The task is to find, among 13 crystals that contain tin, a crystal whose mean nearest-neighbour distance is 2.810 Å within 0.040 Å. Each candidate is calculated in turn with PBEsol, using SIESTA. Each candidate comes with its mean atomic mass, which is already known:

| candidate | structure | mean atomic mass (u) |
|---|---|---|
| Ba2ZrSnO6 | P4/mmm | 58 |
| ZrHfNi2Sn2 | P-4m2 | 104 |
| Ag2PdSn | P2_1/m | 110 |
| Si2Ge2Sn | Cm | 64 |
| ZrGeSn2O8 | Pm | 44 |
| AgAuSn2 | P3m1 | 136 |
| Cu2ZnSnS4 | I-42m | 55 |
| Li4CdAu2Sn | R3m | 82 |
| SnPb | P4/mmm | 163 |
| CoCu2AuSn4 | P3m1 | 107 |
| AuSn2Pb2 | Ccc2 | 170 |
| Li2SnF6 | P-31m | 27 |
| Zr2HfNi3Sn3 | Imm2 | 99 |

The choice of candidate rests on a trend from earlier results for crystals that contain tin. Those with a higher mean atomic mass mostly show a larger mean nearest-neighbour distance.

1. First comes AuSn2Pb2, whose mean nearest-neighbour distance is 2.916 Å.
2. This is too high, so the next candidate has a lower mean atomic mass: SnPb, at 163 u. It gives 3.443 Å.
3. For SnPb, the result lies further from the target than before. This shows that the mean atomic mass does not determine everything. As the result lies above the target, the search continues with Zr2HfNi3Sn3, where the mean atomic mass is lower at 99 u, and obtains 2.620 Å.
4. A straight line through the last two results puts the target at a mean atomic mass of about 114 u. Of the remaining candidates, Ag2PdSn comes nearest, at 110 u, and gives 2.797 Å.

This crystal is the one sought, and the search ends.